This entry finds the biaxial strain in the (001) plane at which the band gap of AlGa2As3 (I-4m2) reaches 1.42 eV, within 0.03 eV. Calculations with HSE06@PBE in GPAW 26.7.0 supply each value. Before these calculations, a relaxation with r2SCAN fixed the crystal structures. Only the settings -2.4, -1.2, 0, +1.2 and +2.4 % are available for this search.

The search begins at 0 %, which yields 1.63 eV. The result lies above the target. A second run at -1.2 % shows the direction and gives 1.73 eV.

A straight line through the two latest results meets the target near +2.5 %. The closest available setting is +2.4 %, which gives 1.23 eV. The last two runs, joined by a straight line, point to about +1.0 %. The search takes +1.2 %, the nearest available, and obtains 1.43 eV. The value falls within the tolerance of the target, which ends the search.

For reference, the table lists each run in the order in which it was performed.

| strain (%) | band gap (eV) |
|---|---|
| 0 | 1.63 |
| -1.2 | 1.73 |
| 2.4 | 1.23 |
| 1.2 | 1.43 |